# A search over hafnium-doped crystals for a set change in volume per atom

Exercise: which of 12 hafnium-doped crystals has a change in volume per atom of 2.974 %, within 0.100 %? The change in volume per atom is calculated with r2SCAN in the unnamed plane-wave code, one candidate at a time. From earlier calculations, each candidate has a known distance to the site's neighbours. The table gives them.

| candidate | crystal structure | defect | mean distance to neighbours (Å) |
|---|---|---|---|
| Pa | fcc | Hf-doped, cell of 27 atoms | 3.264 |
| MgO | rock salt | Hf-doped, cell of 54 atoms | 2.221 |
| Zr5Ge3 | P6_3/mcm | Hf-doped, cell of 32 atoms | 3.254 |
| AlGaIn3Sb5 | R3m | Hf-doped, cell of 40 atoms | 2.789 |
| Zr6In2Co | P-62m | Hf-doped, cell of 27 atoms | 3.215 |
| ThAu | Cmcm | Hf-doped, cell of 24 atoms | 2.927 |
| ScOs2 | P6_3/mmc | Hf-doped, cell of 36 atoms | 3.075 |
| Ta3Pb | Pm-3n | Hf-doped, cell of 32 atoms | 3.136 |
| Au5Sn | R32 | Hf-doped, cell of 24 atoms | 2.950 |
| TiO2 | Pnma | Hf-doped, cell of 24 atoms | 2.065 |
| Co | fcc | Hf-doped, cell of 27 atoms | 2.584 |
| TiTaC2 | Pmmn | Hf-doped, cell of 32 atoms | 2.243 |

To choose, we look at earlier results for hafnium-doped crystals. There, a smaller change in volume per atom mostly goes with a larger distance to the site's neighbours.

We start with Hf-doped Au5Sn. The result is 1.000 %.

The value falls short of the target. Next is Hf-doped TiTaC2, with a smaller distance to the site's neighbours, namely 2.243 Å. The calculation gives 1.349 %.

The value is below the target. The next candidate should have a smaller distance to the site's neighbours. We take Hf-doped TiO2, whose distance to the site's neighbours is 2.065 Å. The result is 3.009 %.

So this is the crystal we wanted. The search took three runs.